I had 9 films with (110) faces that contain silver and wanted one with a work function of 4.414 eV, give or take 0.060 eV. Using PBEsol in VASP, I calculated the work function for one candidate after another. I started from earlier calculations, which provide the mean nearest-neighbour distance of every candidate, as listed below.

| candidate | crystal structure | film | mean nearest-neighbour distance (Å) |
|---|---|---|---|
| YAg(110) | CsCl type | 15.2 Å | 3.01 |
| AlInCoAg(110) | – | 8 Å, In at the surface | 2.52 |
| Mg2AgAu(110) | – | 9 Å, Ag at the surface | 2.80 |
| Ag5Au4(110) | I4/mmm | 12.2 Å | 2.85 |
| CdAg(110) | CsCl type | 9.4 Å | 2.88 |
| AlCoAgRu(110) | – | 8 Å, Ru at the surface | 2.51 |
| LiCdAg2(110) | Heusler | 4.6 Å | 2.80 |
| LaYMg2Ag4(110) | – | 10 Å, Y at the surface | 2.90 |
| AgRu3(110) | P4/mmm | 7.6 Å | 2.58 |

In earlier results for films with (110) faces that contain silver, a larger mean nearest-neighbour distance is mostly paired with a smaller work function. I used that pattern to decide which candidate to try.

The first candidate is Ag5Au4(110), and its work function comes out as 4.814 eV. The result is above the target, so I picked YAg(110), whose mean nearest-neighbour distance is larger at 3.01 Å. It gives 3.390 eV. Drawing a straight line through the last two results, I expect the target near a mean nearest-neighbour distance of 2.89 Å. The closest candidate left is LaYMg2Ag4(110), at 2.90 Å, which gives 3.308 eV. The rule of thumb failed for LaYMg2Ag4(110), whose result moved away from the target. So the mean nearest-neighbour distance is only part of the picture, and I continued. Since the value is too low, I chose CdAg(110), with a mean nearest-neighbour distance of 2.88 Å, which is smaller. The result is 4.444 eV. This is the crystal I was looking for, and the search ends after four runs.